**Searching crystals that contain hafnium for a target formation energy**

The aim is to find, among 9 crystals that contain hafnium, a crystal whose formation energy comes to −0.422 eV/atom within 0.100 eV/atom. The formation energy of one candidate at a time is calculated with PBEsol in SIESTA 5.4.2.

For every candidate, the mean atomic mass is known in advance and is listed in the following table.

\begin{tabular}{lrr}
\hline
candidate & structure & mean atomic mass (u) \\
\hline
HfWO4 & P2/c & 71.05 \\
BaHf2PbO6 & Pmm2 & 79.75 \\
HfW2Mo3C6 & P3m1 & 75.51 \\
Hf3Ti2NbN6 & Amm2 & 67.35 \\
YHf2B6 & R-3m & 56.75 \\
Lu3YZr4Hf8 & P-6m2 & 150.41 \\
HfNb2Si3 & Cmmm & 74.76 \\
HfGaNi2As & I4mm & 88.10 \\
Hf2MoC3 & P6\_3mc & 81.49 \\
\hline
\end{tabular}

Earlier results for crystals that contain hafnium show that those with a higher mean atomic mass mostly have a higher formation energy, and this guided the choice of candidates. A first calculation, for Hf2MoC3, returns −0.078 eV/atom. To bring the value down, the search turns to HfNb2Si3, which has a lower mean atomic mass of 74.76 u. Its result is −0.440 eV/atom. With this the search ended, since this crystal meets the target of −0.422 eV/atom, after two runs in total.